Searching among films that contain arsenic for a given electron affinity

To find an electron affinity of 4.21 eV, within 0.06 eV, among 16 films that contain arsenic, we calculate the electron affinity of single candidates in turn, with PBEsol in Quantum ESPRESSO 7.5. Below is the band gap of each candidate, taken from earlier calculations.

```
candidate         crystal structure                    film  band gap (eV)
Al3Ga2As3P2(010)                 Cm                   7.9 Å          1.090
In5As2P3(100)                 I-4m2                   8.4 Å          1.034
Ga2InAs2P(11-20)               P3m1                   4.0 Å          1.652
AlIn5As6(010)                    Cm                  19.2 Å          0.518
AlInSbAs(11-20)                 R3m                   6.5 Å          0.198
Ga3In3As5N(100)                   –  12 Å, N at the surface          0.610
GaTlAsP(11-20)                  R3m                   8.3 Å          0.832
Ga3InAs2P2(010)                  Cm                   8.0 Å          1.061
Ga3AsN2(100)                   Imm2                   3.4 Å          2.304
Ga5InAs6(10-10)                P31m                  18.2 Å          0.767
Cd2As2O7(110)                  C2/m                   5.5 Å          2.058
AlIn2SbAs2(010)                Imm2                   8.6 Å          0.669
SrZn2SbAs(11-20)               P3m1                   4.3 Å          1.419
AlInAsP(11-20)                  R3m                   8.2 Å          1.228
Al2AsP(110)                  Pmn2_1                   6.8 Å          1.619
Al2In2As3P(010)                  Cm                  10.3 Å          0.813
```

Among films that contain arsenic, a larger band gap has mostly gone together with a smaller electron affinity in earlier results, and this guides our choice.

Starting with Ga3InAs2P2(010), we obtain 4.07 eV. The result is below the target. We therefore try GaTlAsP(11-20), with a smaller band gap of 0.832 eV, and obtain 4.20 eV. This crystal meets the requirement, which completes the search.